Using PBEsol in SIESTA, the formation energy was computed candidate by candidate to find, among 12 crystals that contain chromium, one at -1.7637 eV/atom within 0.1000 eV/atom.

The previously known mean atomic mass of the candidates is tabulated below.

```
candidate             mean atomic mass (u)
CrFeNiPt (Pmm2)                         90
TaCr (Cmmm)                            116
CrFePdPt (Pmm2)                        102
Cr3GaFe3Bi (Pm)                         75
Zr2Ti2CrN5 (Immm)                       40
ZnCr6GeC2 (P4/mmm)                      47
LaCrAsO (P4/nmm)                        70
CrCoPt2O4 (C2/m)                        71
Sr3Cr2Br2O5 (I4/mmm)                    51
CrPtTe4 (P-3m1)                        126
LiCrO2 (C2/m)                           23
VCrO4 (Cmmm)                            28
```

Previous results on crystals that contain chromium showed the mean atomic mass and the formation energy mostly rising together, those with a higher mean atomic mass having a higher formation energy. This guided the search.

For CrPtTe4, calculated first, the formation energy came out as -0.2462 eV/atom. The result exceeded the target, so a candidate with a lower mean atomic mass was calculated next. For Cr3GaFe3Bi, with 75 u, the result was 0.3426 eV/atom. With Cr3GaFe3Bi, the result moved in the wrong direction, which indicated that the mean atomic mass was not all that counted. Further candidates were calculated. Since the value exceeded the target, the next candidate was chosen with a lower mean atomic mass. The calculation for LiCrO2 (23 u) yielded -2.2289 eV/atom. A linear estimate from the last two results indicated a mean atomic mass of about 32 u. The nearest remaining candidate, VCrO4 (28 u), yielded -2.3047 eV/atom. The calculation for VCrO4 departed from the rule of thumb and moved the result away from the target, showing that more than the mean atomic mass mattered. We continued the search. As the result was too low, ZnCr6GeC2 followed, with a higher mean atomic mass of 47 u. It gave 0.0383 eV/atom. The last two results, joined by a straight line, pointed to a mean atomic mass of about 32 u. Among those left, Zr2Ti2CrN5 was closest at 40 u, and it gave -1.8325 eV/atom. This crystal was accordingly the one sought, and no further candidates were examined after six runs.